Which of 14 crystals that contain gallium has an effective electron mass of 0.481 mₑ, within 0.010 mₑ? Candidates are calculated one at a time with r2SCAN+D3(BJ) in GPAW.

For each candidate, the band gap is already known from earlier calculations and is shown in the table.

| candidate | band gap (eV) |
|---|---|
| Ga5InSe6 (Cm) | 1.3 |
| GaIn3S4 (Pm) | 1.3 |
| Ga2In2SeS3 (Cm) | 1.4 |
| GaIn3TeSe3 (Pm) | 0.7 |
| GaIn3Se3S (Cm) | 0.9 |
| Ga4TeSe2S (P3m1) | 0.9 |
| GaTeCl (Pnnm) | 2.6 |
| Ga3InTe4 (P3m1) | 0.7 |
| Ga8Se5S3 (P3m1) | 1.6 |
| Ga2SeS (R3m) | 1.7 |
| Ga2SeS (P6_3mc) | 1.7 |
| Ga2In6Te3Se5 (Pm) | 0.6 |
| Al2GaSbAs2 (I-4m2) | 1.4 |
| AlGaSeS (P3m1) | 1.6 |

Earlier results for crystals that contain gallium show that those with a larger band gap mostly have a larger effective electron mass. This was used to guide the choice.

1. The first candidate is Ga2In6Te3Se5, with an effective electron mass of 0.122 mₑ.
2. The result is too low, so a crystal with a larger band gap is chosen next: Ga2SeS (R3m), with 1.7 eV. It gives 0.402 mₑ.
3. Too low a value calls for a larger band gap. The next candidate, GaTeCl with 2.6 eV, gives 0.475 mₑ.

The result matches the target of 0.481 mₑ, so this is the crystal sought. The search took three runs.